Finding the pressure that gives AlB3PN3 (P3m1) its wanted volume per atom

The aim is to find the pressure at which AlB3PN3 (P3m1) attains a volume per atom of 8.545 Å³, to within 0.004 Å³. Calculations with GFN1-xTB in tblite provide the answer. Runs are available at 0, 0.5, 1 and 1.5 GPa and at no other settings.

We begin at 0 GPa and obtain 8.634 Å³. The value so far is too high. Since pressure lowers the volume per atom, the search moves to 0.5 GPa, which gives 8.603 Å³.

The linear estimate from the last two runs points to about 1.44 GPa. We run the nearest available setting, 1.5 GPa, and obtain 8.545 Å³. This is within the tolerance of the target value, so the search ends.